We wish to determine the biaxial strain in the (0001) plane that brings the density of states near the Fermi level of Cu2Ir (CdI2 type) to 0.617 states/eV per atom, to within 0.006 states/eV per atom. The calculations are made in VASP 6.6.1 with PBE. The calculations can be carried out only at the following settings: -4.5, -3, -1.5 and 0 %.

Our starting point is 0 %, which gives 0.697 states/eV per atom.

Since the first run sat at the edge of the available settings and its value was too high, the remaining settings all lie on one side. Of these, -3 % is tried next and gives 0.614 states/eV per atom. Since this value is close enough to the target of 0.617 states/eV per atom, the search is complete. It took two runs.